**Searching crystals of space group F-43m for a target static permittivity**

For 12 crystals of space group F-43m, the question is which one has a static permittivity of 5.5, give or take 0.5. The static permittivity of each candidate is calculated in turn with PBEsol in VASP 6.6.1. The table below lists the band gap of each candidate, taken from earlier calculations.

```
candidate,band gap (eV)
MgSc4CdO8,3.5
BaSrNbAlO6,3.1
KNaGeF6,6.0
LiTlGeF6,4.4
Mg4SiSnO8,3.1
MgIn4CdO8,1.4
ZrTiO4,3.9
MgAl4CdO8,3.6
MgSc4ZnO8,3.5
MgGa4CdO8,2.3
Li4ZnCdCl8,3.9
Si5CN8,2.0
```

Within crystals of space group F-43m, earlier results point to a lower static permittivity for those with a larger band gap, in most cases. This serves as a guide in the search. A first calculation for MgSc4ZnO8 yields a static permittivity of 15.9. With the result too high, KNaGeF6 follows, having a larger band gap of 6.0 eV. It gives 5.2. Here the search is complete. This is the crystal that matches 5.5.